The task is to find the strain along [001] under uniaxial stress that gives InTe (rock salt) a maximum zone-centre phonon frequency without LO shift of 79.41 cm⁻¹ within 2.00 cm⁻¹. Each run is a PET-OMat-S calculation in UPET. Only -3, -2, -1 and 0 % are available as settings for the runs.

The first run, at -3 %, gives 104.94 cm⁻¹. The opening run was at the limit of the settings and gave too high a value. All other settings are therefore on the same side, and -2 % came next. It returned 92.66 cm⁻¹. A straight line through the last two runs reaches the target at about -0.9 %. The nearest available setting is -1 %, which gives 80.07 cm⁻¹. That is within the tolerance, so the search stops here.